Among 12 crystals of space group Pm-3m, one with a Debye temperature of 122.42 K, within 20.00 K, is sought. Calculations use PBEsol in VASP, for one candidate at a time. For each candidate, the volume per atom is known from earlier work. The table collects these results.

<table>
<tr><th>candidate</th><th>volume per atom (Å³)</th></tr>
<tr><td>SrPb3Te4</td><td>34.202</td></tr>
<tr><td>Mg3BiH3</td><td>21.083</td></tr>
<tr><td>Sr3MgSe4</td><td>27.913</td></tr>
<tr><td>Ti3NbH8</td><td>7.162</td></tr>
<tr><td>Rb3AgBr4</td><td>35.380</td></tr>
<tr><td>Y3TiN4</td><td>13.049</td></tr>
<tr><td>Hf3MoC4</td><td>11.610</td></tr>
<tr><td>Cs4HF3</td><td>27.034</td></tr>
<tr><td>CsNa3Cl4</td><td>29.355</td></tr>
<tr><td>Rb4I3F</td><td>44.579</td></tr>
<tr><td>La3ScAs4</td><td>26.686</td></tr>
<tr><td>Sc3AlPb</td><td>25.864</td></tr>
</table>

For crystals of space group Pm-3m, a larger volume per atom mostly goes with a lower Debye temperature. The search uses this trend to pick candidates.

CsNa3Cl4 is calculated first. It gives 216.07 K.

The value exceeds the target. A larger volume per atom is called for. Rb3AgBr4 has 35.380 Å³ and gives 140.70 K.

The crystal matches the target within the tolerance. The search ends.